# Matching a target ionisation energy within films that contain aluminium

Among 9 films that contain aluminium, we look for an ionisation energy of 7.085 eV, within 0.100 eV, by computing one candidate at a time with vdW-DF in SIESTA 5.4.2. Before computing these values, we optimize the structures with PBE.

The table below gives the band gap of every candidate from earlier calculations.

```
candidate          crystal structure                    film  band gap (eV)
Al3Ga2As5(100)                     –  8 Å, As at the surface           1.35
AlGa4As5(010)                     Cm                   6.1 Å           0.49
AlBN2(11-20)                    P3m1                   5.7 Å           2.37
Al6Ga4Sb5As5(100)                  –  8 Å, Sb at the surface           0.76
Al2O3(0001)                     R-3c                   6.6 Å           5.06
Al6Ga4As5P5(100)                   –   8 Å, P at the surface           1.42
Al2PN(11-20)                     R3m                   3.5 Å           2.77
AlGaO3(100)                     C2/m                  11.8 Å           3.07
Al5As2N3(100)                  I-4m2                   3.5 Å           0.38
```

The choice follows a trend from earlier results: among films that contain aluminium, a larger band gap mostly comes with a higher ionisation energy. The search begins with AlBN2(11-20), which yields 5.184 eV. To bring the value up, we move to Al2O3(0001), which has a larger band gap (5.06 eV). Its result is 7.172 eV. With this result inside the tolerance, the search identifies this crystal and concludes after two runs.